A crystal with a chosen maximum zone-centre phonon frequency without LO shift among crystals that contain zinc

You wanted to know which of the 10 crystals that contain zinc has a maximum zone-centre phonon frequency without LO shift of 733.9 cm⁻¹, within 20.0 cm⁻¹. Since the maximum zone-centre phonon frequency without LO shift has to be calculated for one candidate at a time, I ran them one after another with SevenNet-l3i5 in SevenNet 0.13.0.

The following table gives the volume per atom of all the candidates, as found in earlier calculations.

| candidate | structure | volume per atom (Å³) |
|---|---|---|
| ZnCoTeO | R3m | 16.214 |
| ZnCdCuO3 | P3m1 | 13.638 |
| Zn3CdSe3S | R3m | 24.236 |
| LiZn | Fd-3m | 14.681 |
| Zn4HgTe2Se3 | R3m | 27.270 |
| SrZnTeO | Cmcm | 22.457 |
| TiZnCS | R3m | 17.528 |
| TiMnZn2O6 | P4/mmm | 11.046 |
| Mg2Zn2AgAu | P-6m2 | 17.925 |
| Li2Zn2GaSb | Pm | 18.616 |

Earlier results for crystals that contain zinc show that those with a larger volume per atom mostly have a lower maximum zone-centre phonon frequency without LO shift, and I used this to guide the choice.

The first candidate was Zn3CdSe3S, with a maximum zone-centre phonon frequency without LO shift of 261.8 cm⁻¹.

The value fell short, so I went on to ZnCdCuO3, whose volume per atom of 13.638 Å³ is smaller. It came out at 525.9 cm⁻¹.

That is too low, so next I took a crystal with a smaller volume per atom: TiMnZn2O6, whose volume per atom is 11.046 Å³. It gave 722.0 cm⁻¹.

This is therefore the crystal the search was meant to find, reached after three runs.